Setting the pressure for a target lattice parameter c in RuBiO3 (P4mm)

The task is to find the pressure at which RuBiO3 (P4mm) has a lattice parameter c of 3.786 Å, within 0.005 Å. Calculations with rev-vdW-DF2, run in VASP, provide the answer. The available runs cover 0, 5, 10 and 20 GPa and nothing in between.

The search opens at 0 GPa, where the result is 3.881 Å.

The value so far is too high. Since pressure usually shortens the lattice parameters, the next setting to try is 5 GPa, which gives 3.853 Å.

Drawing a straight line through the last two points puts the target near 17.0 GPa. The closest setting we can use is 20 GPa, and it yields 3.788 Å.

With the target reached within the tolerance, no further runs are needed. In total the search took three runs.

The table below lists every run described above, in the order in which it was made.

```
pressure (GPa)  c (Å)
0               3.881
5               3.853
20              3.788
```